We determine the biaxial strain in the (10-10) plane at which AlAs (wurtzite) has a band gap of 2.90 eV. The tolerance is 0.03 eV. Calculations use PBE0 as implemented in PySCF. All structures had been relaxed with PBEsol before these calculations. Calculations are available only at -3, -2, -1 and 0 %.

We begin with −3 %, which gives 2.65 eV. At the edge of the available range, the first setting gives a value below the target. The search is thus restricted to one side. Setting −2 % is tried next and yields 2.81 eV.

Fitting a straight line to the last two points gives roughly −1.4 %. The nearest setting we can use is −1 %. It returns 2.96 eV. The closest result, 2.96 eV, comes from −1 %. It still lies outside the tolerance. The target of 2.90 eV lies between the results of the neighbouring settings −2 % and −1 %. A linear interpolation between them gives about −1.4 %. No setting therefore satisfies the target.

The full sequence of runs is summarized below.

| strain (%) | band gap (eV) |
|---|---|
| −3 | 2.65 |
| −2 | 2.81 |
| −1 | 2.96 |